Matching a wanted minimum direct gap among crystals of three elements

The goal is a crystal with a minimum direct gap of 2.3 eV, within 0.2 eV, from a pool of 13 crystals of three elements. Calculations with r2SCANh, run in VASP, check the candidates one by one. The atomic positions and cell shapes were taken from PBE relaxations done beforehand. For each candidate, the table below gives its mean atomic mass, which is known beforehand.

\begin{tabular}{lr}
\hline
candidate & mean atomic mass (u) \\
\hline
K2ClF (P4/mmm) & 33.2 \\
K5LiSe3 (P-62m) & 48.8 \\
CdHg4Te5 (I-4m2) & 155.3 \\
ZrGeO4 (P-4m2) & 38.0 \\
ScInN2 (R-3m) & 46.9 \\
CdHg4S5 (I-4m2) & 107.5 \\
Cd4Te3Se (R3m) & 113.9 \\
CuAgCl2 (R3m) & 60.6 \\
LiGaO2 (P6\_3/mmc) & 27.2 \\
BaTiO3 (R3m) & 46.6 \\
Li4AgCl5 (I4/mmm) & 31.3 \\
Sc2InN3 (P-3m1) & 41.1 \\
Al2GaP3 (P3m1) & 36.1 \\
\hline
\end{tabular}

A pattern from earlier results for crystals of three elements helps here: those whose mean atomic mass is higher mostly have a minimum direct gap that is smaller.

We begin with K2ClF. Its minimum direct gap comes out as 6.5 eV. The result lies above the target. We move to a crystal with a higher mean atomic mass, Cd4Te3Se (113.9 u), and get 1.2 eV. A linear estimate from the last two results points to a mean atomic mass near 97.2 u. The closest remaining candidate is CdHg4S5, with 107.5 u, and its result is 0.4 eV. Here the rule of thumb fails: CdHg4S5 takes the result away from the target. Clearly the mean atomic mass is not the whole story, and the search goes on. Since the result is too low, the search turns to CuAgCl2, whose mean atomic mass is lower at 60.6 u. Its result is 1.5 eV. The result lies below the target. We move to a crystal with a lower mean atomic mass, Sc2InN3 (41.1 u), and get 3.3 eV. A straight line through the last two results puts the target at a mean atomic mass of about 51.9 u. Of the crystals left, K5LiSe3 comes nearest, at 48.8 u, and gives 2.3 eV. That is close enough to the target to end the search, after six runs, with this crystal.